## Finding the pressure that gives Si2GeO6 (C222) a set band gap

At which pressure does the band gap of Si2GeO6 (C222) come to 4.633 eV, within 0.006 eV? We find out with PBEsol in GPAW 26.7.0. The runs exist for 0, 3, 6 and 9 GPa, and for no other settings.

We start at 0 GPa. The result is 4.410 eV. With the first run placed at the extreme end of the range and its result too low, the search could only move in one direction. 3 GPa was therefore tried next, giving 4.538 eV. We draw a straight line through the last two results. It hits the target near 5.2 GPa. We run at 6 GPa, the closest setting, and get 4.616 eV. The last step goes the right way but not far enough. We move on to 9 GPa. It gives 4.632 eV. The result is within the tolerance, so no further run is needed.